Which strain along [1-100] under uniaxial stress gives BiSb3Te6 (R3m) a uniaxial stress of 1.2 GPa, to a tolerance of 0.1 GPa? Runs with PBE+D3(BJ) in VASP 6.6.1 settle the question. Runs can be performed only at -2.4, -1.2, +1.2 and +2.4 %.

The first calculation, at −1.2 %, yields −0.6 GPa.

Given that more stretching needs more tensile stress, a value that is too low points towards +2.4 %. The run at that setting gives 1.2 GPa. This falls within the tolerance of the target, so the search ends.